A crystal with a target density of states near the Fermi level among crystals that contain molybdenum

I searched 10 crystals that contain molybdenum for a density of states near the Fermi level of 0.72 states/eV per atom, with a tolerance of 0.01 states/eV per atom, calculating one candidate at a time with PBEsol in SIESTA 5.4.2. I started from the mean atomic mass, which is known for all candidates:

| candidate | structure | mean atomic mass (u) |
|---|---|---|
| RuMoCN | P-6m2 | 55.8 |
| TiVMo2N4 | P3m1 | 43.3 |
| Sc2MoN2O2 | P-6m2 | 35.1 |
| Zr2TiMoN2 | Amm2 | 59.0 |
| WMo6 | C2/m | 108.5 |
| Nb2Mo2CN3 | P2/m | 54.0 |
| Zr3Mo2N5 | R-3m | 53.6 |
| ZrMn2Ru4Mo | R-3m | 87.7 |
| ZrTiMoN3 | P3m1 | 46.2 |
| AgMo | R-3m | 101.9 |

Earlier results for crystals that contain molybdenum suggest that the density of states near the Fermi level is mostly higher when the mean atomic mass is higher. That guided my choice.

I began with Sc2MoN2O2. Its density of states near the Fermi level comes out at 0.39 states/eV per atom.

The value is too low, so ZrMn2Ru4Mo is tried next for its higher mean atomic mass of 87.7 u. It gives 0.70 states/eV per atom.

To bring the value up, AgMo is chosen for its higher mean atomic mass (101.9 u). Result: 0.72 states/eV per atom.

This is the one, and the search ends here.